PBE+D3(BJ) calculations in VASP are used to find the pressure at which AlCuF4 (Cmmm) has a maximum zone-centre phonon frequency without LO shift of 646.2 cm⁻¹, to within 1.0 cm⁻¹. Only the settings 0, 0.5, 1 and 2 GPa are open for runs.

At 0.5 GPa the calculation gives 640.7 cm⁻¹.

This is too low, but one point gives no direction. Trying 0 GPa, which gives 634.1 cm⁻¹.

From a linear estimate, the target lies at about 0.92 GPa. Running the nearest setting, 1 GPa: 646.8 cm⁻¹.

That lies close enough to the target of 646.2 cm⁻¹, and the search stops here after three runs.